The problem is to find which of 11 crystals that contain platinum has a Fermi velocity of 6.52 ×10⁵ m/s, within 0.20 ×10⁵ m/s. The Fermi velocity is calculated with SCAN in VASP, for one candidate at a time. All structures entered the calculations in the form obtained from an earlier relaxation with PBE. The mean atomic mass of each candidate is already known and is listed below.

```
candidate              mean atomic mass (u)
Fe2PtRu (P4/mmm)                     101.96
AlNiAgPt (P4mm)                       97.16
MnCoNiPt (P4mm)                       91.91
MgPtO2 (R-3m)                         62.85
Co2PdPt (P4/mmm)                     104.84
MnFe2Pt (P3m1)                        90.43
Fe2PdPt (P4/mmm)                     103.30
Co2NiPt (P4/mmm)                      92.91
NiPtSi (half-Heusler)                 93.95
CuPt (R-3m)                          129.31
NiCu2Pt (P3m1)                        95.22
```

For crystals that contain platinum, earlier results indicate that the Fermi velocity is mostly higher where the mean atomic mass is higher. The choice of candidate is guided accordingly.

The first calculation, for AlNiAgPt, yields a Fermi velocity of 5.71 ×10⁵ m/s. Too low a value calls for a higher mean atomic mass. The next candidate is Fe2PdPt, at 103.30 u, and it yields 4.92 ×10⁵ m/s. The result for Fe2PdPt has moved away from the target, contrary to the rule of thumb. Evidently the mean atomic mass is not all that determines the outcome. The search continues. Since the value is too low, the next candidate should have a higher mean atomic mass. We choose CuPt (129.31 u), which gives 6.44 ×10⁵ m/s. This meets the requirement, and the search is complete after three runs.